# Looking through crystals of space group P2 for a given minimum optical phonon frequency

I used SevenNet-l3i5 in SevenNet 0.13.0 to find which of 9 crystals of space group P2 reaches a minimum optical phonon frequency of 90.7 cm⁻¹. The tolerance was 1.0 cm⁻¹, and each run covered one candidate.

Each candidate's bulk modulus is known from earlier calculations, as follows:

```json
[
  {"candidate": "HfNbVSi6", "bulk modulus (GPa)": 170},
  {"candidate": "MgCdW2O8", "bulk modulus (GPa)": 122},
  {"candidate": "Y2TaNbO8", "bulk modulus (GPa)": 133},
  {"candidate": "Li6NbAsO8", "bulk modulus (GPa)": 87},
  {"candidate": "Co2WTeO8", "bulk modulus (GPa)": 132},
  {"candidate": "SiGe2PbO8", "bulk modulus (GPa)": 168},
  {"candidate": "Li6BiAsO8", "bulk modulus (GPa)": 83},
  {"candidate": "ZnCd5SeS5", "bulk modulus (GPa)": 54},
  {"candidate": "LaYTa2O8", "bulk modulus (GPa)": 123}
]
```

Earlier results for crystals of space group P2 show that those with a higher bulk modulus mostly have a higher minimum optical phonon frequency. I used that to choose among the candidates.

The first candidate is LaYTa2O8. Its minimum optical phonon frequency comes out as 95.0 cm⁻¹.

The result is above the target. I moved to a crystal with a lower bulk modulus, Li6NbAsO8 with 87 GPa. It comes out at 90.2 cm⁻¹.

So this is the crystal that meets 90.7 cm⁻¹.